Finding a wanted mean nearest-neighbour distance among crystals that contain zinc

This search asks which of 11 crystals that contain zinc has a mean nearest-neighbour distance of 2.46 Å to within 0.03 Å. Candidates are calculated one by one with PBEsol, using VASP 6.6.1.

Each candidate's mean atomic mass is available in advance, as listed below.

| candidate | structure | mean atomic mass (u) |
|---|---|---|
| ZnGeN2 | I-42d | 41.5 |
| MgZn3CdTe5 | R3m | 97.1 |
| ZnBi | Pbca | 137.2 |
| ZnCd3Se4 | Pc | 89.8 |
| CaZn3Cu2 | P6/mmm | 60.6 |
| Mg2Zn4Te3S3 | Cm | 65.8 |
| Na2ZnHgH6 | Fm-3m | 31.8 |
| Zn2SnS3 | P3m1 | 57.6 |
| ZnCdHg4S6 | Cm | 97.7 |
| Zn2Si2GeO8 | C2/m | 29.8 |
| ZnNi2C | Heusler | 48.7 |

Among crystals that contain zinc, a higher mean atomic mass has in earlier results mostly gone with a larger mean nearest-neighbour distance, and we use this to pick the next candidate. The search begins with ZnGeN2. Its calculated mean nearest-neighbour distance is 1.91 Å. We need a higher value, so we choose ZnCdHg4S6 with its higher mean atomic mass of 97.7 u. It gives 2.45 Å. This crystal meets the target of 2.46 Å, so the search stops after two runs.